For 8 crystals of space group R-3m that contain carbon, the aim was to find one with a mean nearest-neighbour distance of 2.327 Å, within 0.020 Å. The mean nearest-neighbour distance was obtained one candidate at a time, with PBE in GPAW 26.7.0.

The mean atomic mass is already known for every candidate and is listed below:

| candidate | mean atomic mass (u) |
|---|---|
| Ti8C5 | 34.08 |
| SnC | 65.36 |
| ZrHfC2 | 73.43 |
| GeC | 42.32 |
| SiC | 20.05 |
| NbWC2 | 75.19 |
| CrMoC2 | 42.99 |
| HfTiC2 | 62.59 |

The candidates were chosen with the help of earlier results for crystals of space group R-3m that contain carbon, in which a higher mean atomic mass mostly goes together with a larger mean nearest-neighbour distance. The first calculation was done for CrMoC2 and gave a mean nearest-neighbour distance of 2.105 Å. Too low a result was obtained, and the next candidate, HfTiC2, was picked for its higher mean atomic mass of 62.59 u. Its result is 2.235 Å. Too low, so the search moved to a higher mean atomic mass, choosing ZrHfC2 at 73.43 u. It gave 2.336 Å. This agrees with the target of 2.327 Å within the tolerance, and the search was concluded with this crystal. In total, three runs were made.